Screening films with (11-20) faces by their ionisation energy

We search among 13 films with (11-20) faces for one whose ionisation energy equals 4.34 eV to within 0.05 eV. Each candidate is calculated in turn, using RPBE in VASP. It should be kept in mind that the geometries come from a prior relaxation with PBEsol.

Before the search begins, it helps to recall the band gap of each candidate, which earlier calculations have already provided. These values are given in the following table.

\begin{tabular}{lrrr}
\hline
candidate & crystal structure & film & band gap (eV) \\
\hline
AlGaBi2(11-20) & P3m1 & 6.7 Å & 0.2 \\
AlIn2P2N(11-20) & P3m1 & 7.7 Å & 1.0 \\
GaBP2(11-20) & P3m1 & 3.5 Å & 1.3 \\
Si3Ge(11-20) & R3m & 7.8 Å, H-capped & 1.2 \\
MgTiAu2Ge2(11-20) & R3m & 4.3 Å & 0.2 \\
Ge3Sn(11-20) & R3m & 8.3 Å, H-capped & 0.8 \\
Ga2SbAs(11-20) & R3m & 8.3 Å & 0.8 \\
CdPbSe2(11-20) & R-3m & 8.3 Å & 1.1 \\
Al2InAsP2(11-20) & P3m1 & 6.0 Å & 0.5 \\
CuAgBr2(11-20) & R3m & 8.1 Å & 1.2 \\
Zn2SeS(11-20) & R3m & 5.8 Å & 2.3 \\
Al2AsP(11-20) & R3m & 15.8 Å & 1.1 \\
GaBAs2(11-20) & R3m & 7.4 Å & 0.6 \\
\hline
\end{tabular}

In earlier results for films with (11-20) faces, a larger band gap has mostly been accompanied by a higher ionisation energy. We use this trend to decide which of the candidates to examine. Taking Ge3Sn(11-20) first, we obtain 4.41 eV. Since the value lies above the target, we turn to a crystal with a smaller band gap, namely GaBAs2(11-20) with 0.6 eV, and obtain 4.90 eV. Contrary to the rule of thumb, GaBAs2(11-20) takes us further from the target. The band gap evidently does not decide everything, and we carry on. Being above the target, the result points toward a smaller band gap, so we calculate AlGaBi2(11-20) (0.2 eV) and find 4.36 eV. This is within the tolerance around the target of 4.34 eV, so the crystal sought has been found.